We want to find the share of Zn replaced by Mg at which LiZnAs (half-Heusler) has a longitudinal speed of sound of 5.392 km/s, within 0.040 km/s. To find it, we use calculations with PBEsol, carried out in VASP. Calculations are available only at the following settings: 0, 25, 50, 75 and 100 %.

We start at 100 % and obtain 5.716 km/s. Since the first run already sat at one end of the range of settings and its value was too high, the remaining candidates all lie on one side of it. Of these, 50 % comes next, and it gives 5.271 km/s. A straight line through the last two runs reaches the target at about 64 %. The nearest available setting is 75 %, which gives 5.471 km/s. Neither 50 % nor 75 % reaches 5.392 km/s within the tolerance, although the target lies between their results and no setting lies between them. We therefore report 75 %, with 5.471 km/s, as the closest. Linear interpolation suggests the target would be met at about 65 %.